Candidates from sheets that contain lead with a target minimum direct gap

One candidate at a time, the minimum direct gap of 9 sheets that contain lead is calculated with LDA in CP2K until one comes to 1.0 eV, within 0.1 eV.

From earlier calculations, the mean nearest-neighbour distance values are as follows.

| candidate | form | mean nearest-neighbour distance (Å) |
|---|---|---|
| ZnPbTe2 | 3 layers | 2.7072 |
| Sn3PbO4 | 2 layers | 2.1922 |
| SnPbO2 | 4 layers | 2.2331 |
| CdPbO2 | single layer | 2.2089 |
| PbSb2Te4 | 2 layers | 3.0558 |
| PbTe | single layer | 2.9368 |
| MgPbO2 | single layer | 2.0667 |
| TiPbI3Cl3 | single layer | 2.5526 |
| Pb4SeS3 | single layer | 2.7234 |

Earlier results for sheets that contain lead show that those with a larger mean nearest-neighbour distance mostly have a smaller minimum direct gap. This guides the choice. For CdPbO2, the first candidate, the minimum direct gap comes out as 2.9 eV. The result exceeds the target. Next is a crystal with a larger mean nearest-neighbour distance, PbTe (2.9368 Å), which gives 1.1 eV. This crystal meets the criterion, so no further candidates are checked.